The task is to find the strain along [100] under uniaxial stress that puts the volume per atom of Sn2TeSe (Pmn2_1) at 30.107 Å³, with a tolerance of 0.009 Å³. We calculate with rev-vdW-DF2, using VASP. The available settings are 0, +0.8, +1.6 and +2.4 %. There are no runs at any other setting.

First run, at 0 %: 29.934 Å³.

Current value: too low. The physics says that stretching a crystal usually gives it more volume, so the next setting is +0.8 %, and it yields 29.999 Å³.

A linear estimate from the last two runs gives about +2.13 %. The closest available setting is +2.4 %, and it gives 30.109 Å³.

That is close enough to 30.107 Å³, within the tolerance, so the search ends after three runs.

All runs so far, in the sequence in which they were made, are collected below.

```
strain (%)	volume per atom (Å³)
0	29.934
0.8	29.999
2.4	30.109
```